For YAl2InN4 (P3m1), the biaxial strain in the (0001) plane is sought at which the strain normal to the plane equals -1.24 % to within 0.20 %. The runs use PET-OMat-S in UPET. Calculations can be done at -3, -1.5, +1.5 and +3 % and at no other setting.

At -1.5 %, the first run gives 1.07 %. It is known that a crystal that is stretched in a plane usually gets thinner across it. With the current value too high, the search continues at +3 %, which yields -2.63 %. A straight line through the two latest results crosses the target near +1.3 %. The closest available setting is +1.5 %, and it yields -1.23 %. That meets the target: at +1.5 % the value is -1.23 %, after three runs.